Among 11 crystals that contain aluminium, the task is to find a crystal whose minimum direct gap is 0.9 eV to within 0.1 eV. The minimum direct gap is calculated with G0W0@PBE, in VASP, candidate by candidate. Structures come from an earlier relaxation with PBEsol. Listed below is the mean atomic mass of each candidate, known beforehand.

<table>
<tr><th>candidate</th><th>structure</th><th>mean atomic mass (u)</th></tr>
<tr><td>YAlN2</td><td>R-3m</td><td>35.98</td></tr>
<tr><td>Al2GaP3</td><td>I-4m2</td><td>36.10</td></tr>
<tr><td>AlN</td><td>P6_3/mmc</td><td>20.49</td></tr>
<tr><td>Al2GaBSb4</td><td>Pmm2</td><td>77.69</td></tr>
<tr><td>ScAl2N3</td><td>P3m1</td><td>23.49</td></tr>
<tr><td>ScAl5N6</td><td>P3m1</td><td>21.99</td></tr>
<tr><td>LaAlO3</td><td>P-6m2</td><td>42.78</td></tr>
<tr><td>AlIn3N4</td><td>Pm</td><td>53.43</td></tr>
<tr><td>Al2AsP</td><td>R3m</td><td>39.96</td></tr>
<tr><td>ScAlB2N4</td><td>Pm</td><td>18.70</td></tr>
<tr><td>Al2InN3</td><td>P-3m1</td><td>35.13</td></tr>
</table>

Earlier results for crystals that contain aluminium show that those with a higher mean atomic mass mostly have a smaller minimum direct gap, which guides the choice.

1. The search starts with ScAl5N6, which gives 4.5 eV.
2. The last result is too high, so a crystal with a higher mean atomic mass comes next: Al2GaBSb4, at 77.69 u. It gives 0.6 eV.
3. The result falls short, so a lower mean atomic mass is tried: AlIn3N4, at 53.43 u, gives 0.9 eV.

The result is close enough to the target, and the search among crystals stops here.